Calculations with r2SCAN in the unnamed plane-wave code were performed for one candidate at a time, in order to identify among 14 crystals of four elements one whose shear modulus is 35.5 GPa, within 4.0 GPa. The following table gives the volume per atom of the candidates, taken from earlier calculations.

```
candidate   structure  volume per atom (Å³)
NaScZn4P4        P2/m                 17.73
GaIn3Sb2P2       Cmm2                 28.67
CaInAsSe          R3m                 31.87
CuAgSi4P6          Cm                 18.61
Sc2SiGeO7          Cm                 11.97
Cs2InBiBr6      Fm-3m                 41.16
Nb5VCoRh         Pmm2                 16.03
Gd4BiSbO4      P4/mmm                 20.56
Y3ZnTlP4        P-43m                 30.19
GaInCdO4         Imma                 12.60
Ga6Sb3As2P       P3m1                 25.34
ZnCd2HgTe4         Cm                 33.52
HfTi2C2N         I4mm                 10.78
LaYGa2O6       P4/mmm                 11.29
```

Among crystals of four elements, a larger volume per atom has been found in earlier results to go mostly with a lower shear modulus, and the choice of candidates was guided accordingly. First, CuAgSi4P6 was calculated, yielding a shear modulus of 53.2 GPa. Too high a result led to the choice of a crystal with a larger volume per atom, namely Gd4BiSbO4 (20.56 Å³), which yielded 34.7 GPa. With this, the sought crystal was found after two runs in total.